# Setting the band gap of K3IO (Pm-3m) through the pressure

Calculations with HSE06, carried out in Quantum ESPRESSO, are used to find the pressure at which K3IO (Pm-3m) has a band gap of 2.329 eV, to within 0.030 eV. Structural relaxation preceded the calculations and was carried out with PBEsol. At settings other than 0, 2, 4 and 6 GPa, no runs could be done.

A first run is made at 4 GPa. It gives 2.744 eV.

As the value is too high and its dependence on the setting is not yet known, a second calculation is performed at 0 GPa. It yields 2.341 eV.

This result is close enough to the target of 2.329 eV, so the search stops here, after two runs in total.